# Search over strain along [100] under uniaxial stress for a chosen density in Al2SbP (P-4m2)

The density of Al2SbP (P-4m2) is to be brought to 3.373 g/cm³, within 0.004 g/cm³, by adjusting the strain along [100] under uniaxial stress. Each setting is calculated with PBE using GPAW. Calculations are available only at the following settings: -2.4, -1.2, 0, +1.2 and +2.4 %.

The search begins at -2.4 %, which gives 3.457 g/cm³. Because stretching a crystal usually lowers its density, a value that is too high points the search towards 0 %, where the result is 3.413 g/cm³. A linear estimate from the last two runs puts the target at about +2.2 %. The closest setting available is +2.4 %, and it gives 3.374 g/cm³. As this falls within the tolerance, the search is complete.